At what pressure does the lattice parameter a of SrZrCo2O6 (P4/mmm) reach 3.6167 Å, within 0.0030 Å? We answer this with PBEsol calculations in GPAW 26.7.0. Keep the available settings in mind. They are 0, 3, 6, 9 and 12 GPa, and nothing in between.

The first try is at 12 GPa, and it gives 3.5910 Å. With the value too low, we look to what we know: pressure usually shortens the lattice parameters. This points to 9 GPa, which gives 3.6038 Å. Draw a straight line through the last two results. It hits the target near 6.0 GPa. We run at 6 GPa, the closest setting we have, and get 3.6172 Å. The search ends here, after three runs, since this result meets the target within the tolerance.